Which of 14 crystals of space group P-6m2 has a density of 15.118 g/cm³, within 0.400 g/cm³? The density is calculated with PET-OMAD-S in UPET, one candidate at a time.

Each candidate's mean atomic mass is given below. It does not need to be calculated:

```
candidate  mean atomic mass (u)
Mo2BAs                    69.41
Ta2VN3                    75.81
Al2SbAs                   62.66
V6GePb                    73.19
Cd4Sb2Se                 110.30
CuSn4As3                  95.39
La2AlAs3                  88.26
PtRh3                    125.95
W3MoN4                    87.94
Be3In                     35.46
Sc5AlN6                   27.98
W2SiC                    101.94
TiTaRu2                  107.74
HfTi3AlN3                 48.89
```

Among crystals of space group P-6m2, earlier results show that a higher mean atomic mass mostly goes with a higher density. We use this to choose the next candidate.

The first candidate is TiTaRu2, with a density of 11.896 g/cm³.

Too low. A higher mean atomic mass is needed, so PtRh3 (125.95 u) is next, giving 15.069 g/cm³.

That is within the tolerance, so this crystal is the answer, found after two runs.